Selection of a crystal with a specified volume per atom from crystals that contain antimony

The aim was to identify, among 12 crystals that contain antimony, a crystal whose volume per atom equals 13.4 Å³ to within 0.7 Å³. Calculations at the r2SCAN level were run with the unnamed code for one candidate at a time.

The table below gives the previously known mean atomic mass of each candidate.

| candidate | mean atomic mass (u) |
|---|---|
| AlGa3In2Sb6 (P31m) | 99.70 |
| YSb2BrO4 (P4/mmm) | 59.54 |
| Ga5InSb6 (P3m1) | 99.50 |
| La4Bi3Sb (Pm-3m) | 163.04 |
| Al3SbAsP (Imm2) | 51.43 |
| GeSb2Te4 (I-4m2) | 118.08 |
| SrCu2Sb2 (P-3m1) | 91.65 |
| LaInSb (I4_1md) | 125.16 |
| Mg2SbN3 (Cmc2_1) | 35.40 |
| NaSb (rock salt) | 72.38 |
| In2Ni2SnSb (P-4m2) | 97.92 |
| AlSbO3 (cubic perovskite) | 39.35 |

For crystals that contain antimony, it was found earlier that the volume per atom is mostly larger where the mean atomic mass is higher. This trend is used in selecting candidates.

The search was started with NaSb. Its volume per atom was found to be 30.2 Å³. The value exceeds the target. Accordingly, Mg2SbN3, whose mean atomic mass is lower at 35.40 u, was calculated next and yielded 13.5 Å³. This crystal meets the tolerance and is recorded as the result of the search, which required two runs.